Goal: find the biaxial strain in the (111) plane that brings the band gap of Ba2ZrPbO6 (Fm-3m) to 2.75 eV, give or take 0.02 eV. Method: r2SCAN+rVV10, code: VASP. We did not relax the structures again here. They come from an earlier relaxation with r2SCAN. The setup allows runs at -1.5, -0.75, 0, +0.75 and +1.5 % and at nothing in between.

Our first setting is -1.5 %. It gives 2.84 eV. The first run sat at one end of the available range and came out too high, so only settings on one side remain. The next run uses 0 % and gives 2.66 eV.

Fitting a straight line to the last two runs gives an estimate of about -0.75 %. We take -0.75 %, as close as we can get, and obtain 2.75 eV. That is close enough to 2.75 eV to count, so the search ends after three runs.